# Pressure needed for a given band gap of Na2CuCl3 (P-3m1)

The question is at which pressure the band gap of Na2CuCl3 (P-3m1) reaches 2.152 eV, within 0.050 eV. Calculations with PBEsol in GPAW answer it. Runs are available only at 0, 3, 6 and 12 GPa.

The first setting is 0 GPa. It gives 1.652 eV. The starting setting was the most extreme one available. Its value fell short of the target. Settings on the far side do not exist, so the search moved the other way. With 6 GPa, the value is 2.174 eV. The search finished after two runs. The last result is within the tolerance.